### The density of crystals that contain oxygen and how to select by it

In this exercise we search among 12 crystals that contain oxygen for one whose density is 5.70 g/cm³ within 0.20 g/cm³. Each candidate is calculated in turn with PBE in GPAW.

Before any calculation, the mean atomic mass of all candidates is known. It is listed below.

| candidate | structure | mean atomic mass (u) |
|---|---|---|
| ZnO | wurtzite | 40.69 |
| CuO | P4/mmm | 39.77 |
| PrO | rock salt | 78.45 |
| SiO2 | R32 | 20.03 |
| CuO | NiAs type | 39.77 |
| MgO | rock salt | 20.15 |
| PbO2 | rutile | 79.73 |
| CdO | rock salt | 64.20 |
| SrO | rock salt | 51.81 |
| RhO2 | fluorite | 44.97 |
| CdO | wurtzite | 64.20 |
| Ag2O | Pn-3m | 77.25 |

Among crystals that contain oxygen, earlier results show that a higher mean atomic mass mostly goes with a higher density. This trend helps us decide which candidate to try next.

1. The search opens with MgO, whose density is 3.48 g/cm³.
2. Since the result is too low, we choose RhO2, whose mean atomic mass of 44.97 u is higher. The calculation gives 7.48 g/cm³.
3. We are above the target and therefore move to a lower mean atomic mass. For CuO (P4/mmm), at 39.77 u, we find 5.70 g/cm³.

We have therefore found the crystal we were looking for, after three runs in total.